Target: density of 6.119 g/cm³ for InF3 (R-3c), within 0.060 g/cm³. Setting to vary: pressure. Calculations with PET-MAD-S 1.6 in UPET. The available settings are 0, 5, 10 and 15 GPa. Nothing in between can be run.

First calculation at 5 GPa gives 5.529 g/cm³. 10 GPa is next, because pressure raises the density and the value so far is too low. It gives 5.867 g/cm³. A line through the last two points hits the target near 13.7 GPa. Closest option is 15 GPa. Got 6.126 g/cm³. This is within the tolerance of the target. The search ends.